Finding the biaxial strain in the (001) plane that gives La2Sb (I4/mmm) a target in-plane stress

This page tracks a search for the biaxial strain in the (001) plane that brings the in-plane stress of La2Sb (I4/mmm) to -1.68 GPa within 0.20 GPa, with each run done in UPET 0.3.1 at the PET-OMat-S level. Because runs can only be done at -2, -1, +1 and +2 %, the question has to be settled at one of these settings.

The search begins at +2 %, where the value is 1.42 GPa. Our current value is too high. Physics points the way here: more stretching needs more tensile stress. Following that, we moved to +1 % and obtained 0.74 GPa. Fitting a straight line through the two most recent results gives about -2.6 %, and the nearest setting, -2 %, yields -1.74 GPa. This meets the tolerance, and the search is finished.